The aim is to find the thickness of a film with (11-20) faces at which the surface energy of Al2TeC (R3m) reaches 0.340 J/m², to within 0.020 J/m². Calculations with PBE in GPAW are used for this. Runs can be performed only at 5.5, 7.3, 9.2 and 11 Å.

At 5.5 Å, the first result is 0.678 J/m². The search began at one end of the range, where the value came out too high. Moving to the only side left, 9.2 Å gives 0.400 J/m². Not yet far enough, so the search continues to 11 Å, which gives 0.330 J/m². The result is close enough to the target, and no further runs are needed.